### Finding the biaxial strain in the (001) plane that gives Zr3Se2S4 (P-1) a chosen mean nearest-neighbour distance

Using PBE+D3(BJ) in GPAW, we vary the biaxial strain in the (001) plane for Zr3Se2S4 (P-1) until its mean nearest-neighbour distance comes to 2.576 Å, within 0.001 Å. Only the settings -0.5, 0, +0.5 and +1 % are available for runs.

Starting at +1 %, we get 2.586 Å. So far the result is too high, and stretching a crystal usually moves its atoms apart. That points to +0.5 % as the next setting. It gives 2.582 Å. We are closer, but not there yet. Going further, to 0 %, gives 2.579 Å. A straight line through the two latest results hits the target at about -0.50 %. The closest setting is -0.5 %, with a result of 2.575 Å. This is within the tolerance, so the search ends here.